# The biaxial strain in the (10-10) plane required for a chosen band gap in ZnTe (P6_422)

The problem is to find the biaxial strain in the (10-10) plane at which the band gap of ZnTe (P6_422) reaches 0.620 eV, within 0.004 eV. Calculations with PBEsol in SIESTA are used to answer it. Runs may be carried out at -3, -2, -1 and 0 %, and at no other settings.

Starting at 0 %, we obtain 0.629 eV. The first run was made at the extreme setting, and the value obtained is too high. Only settings on one side remain, so -2 % is taken next. It gives 0.586 eV. Between -2 % and 0 % the target must be crossed. Accordingly we calculate at -1 % and find 0.619 eV. The result therefore meets the target within the tolerance. In total, three runs were needed. For reference, interpolation between the runs gives about -0.90 % as the setting for exactly 0.620 eV.